Calculations with PBEsol in GPAW are used to find the strain along [0001] under uniaxial stress at which the volume per atom of La2LuY3O9 (P3m1) equals 13.85 Å³ within 0.01 Å³. The choice is limited to -3.6, -2.4, -1.2 and 0 %, since calculations are possible at these settings and at no others.

A first run at -3.6 % yields 13.78 Å³. It is known that stretching a crystal usually gives it more volume. Because the current value is too low, the next run used -2.4 % and obtained 13.86 Å³. That result is within the tolerance, and the search stops after two runs.